We want to find the strain along [110] under uniaxial stress at which BP (zinc blende) has a volume per atom of 11.423 Å³, give or take 0.007 Å³. To get there, we run PBEsol in VASP 6.6.1. We can only run it at -1.5, -1, -0.5 and 0 %, so those are the settings to pick from.

We start at 0 % and get 11.551 Å³. We know that stretching a crystal usually gives it more volume. With the current value too high, the sensible next step is -0.5 %, and that gives 11.508 Å³. From a straight line through the last two runs, the target should be around -1.49 %. We run at -1.5 %, the nearest available setting, and get 11.420 Å³. That's within the tolerance of the target, so we can stop here.